The aim is to find which of 13 tellurium-doped crystals that contain arsenic has a substitution energy of −0.533 eV, within 0.080 eV. The substitution energy is calculated for one candidate at a time with PET-OMat-S in UPET.

The table below lists the distance to the site's neighbours of each candidate, taken from earlier calculations.

| candidate | crystal structure | defect | mean distance to neighbours (Å) |
|---|---|---|---|
| AlAs | zinc blende | Te-doped, cell of 32 atoms | 2.710 |
| Ga2In3AsP4 | R3m | Te-doped, cell of 30 atoms | 2.826 |
| Ga2In6As7P | Pm | Te-doped, cell of 32 atoms | 2.913 |
| Al2Ga3As5 | R3m | Te-doped, cell of 30 atoms | 2.728 |
| Ga2InSb2As | P3m1 | Te-doped, cell of 24 atoms | 2.871 |
| Zn2Sn2Sb3As | C2 | Te-doped, cell of 32 atoms | 2.886 |
| B3AsP2 | Imm2 | Te-doped, cell of 30 atoms | 2.225 |
| InB2AsP2 | I-4m2 | Te-doped, cell of 30 atoms | 2.371 |
| Al4AsP3 | Amm2 | Te-doped, −1.2% biaxial strain in the (001) plane, cell of 32 atoms | 2.638 |
| AlGa5As3P3 | Pm | Te-doped, cell of 24 atoms | 2.685 |
| In2SbAs | P3m1 | Te-doped, cell of 36 atoms | 2.954 |
| Sr4As2O | I4/mmm | Te-doped, cell of 35 atoms | 3.509 |
| AlGa2As2P | P3m1 | Te-doped, cell of 24 atoms | 2.696 |

The choice was guided by earlier results for tellurium-doped crystals that contain arsenic, in which a larger distance to the site's neighbours mostly comes with a lower substitution energy.

The first calculation is for Te-doped Sr4As2O and gives −0.623 eV. The result is too low, so a crystal with a smaller distance to the site's neighbours is chosen next: Te-doped In2SbAs, with 2.954 Å. It gives −0.484 eV. Since the result agrees with −0.533 eV, this crystal is the one that was looked for.